Finding the thickness of a film with (0001) faces that gives GeO2 (P3_221) the wanted minimum direct gap

Using LDA in Quantum ESPRESSO, I search for the thickness of a film with (0001) faces at which the minimum direct gap of GeO2 (P3_221) equals 2.190 eV, within 0.040 eV. The settings at which I am able to carry out runs are 5.6, 7.5, 9.4 and 11.3 Å.

At 9.4 Å the calculation gives 3.014 eV. That is too high, and a single run does not tell me which way to go, so I make a second run at 5.6 Å. It gives 2.180 eV. The result is close enough to the target, so I end the search after two runs.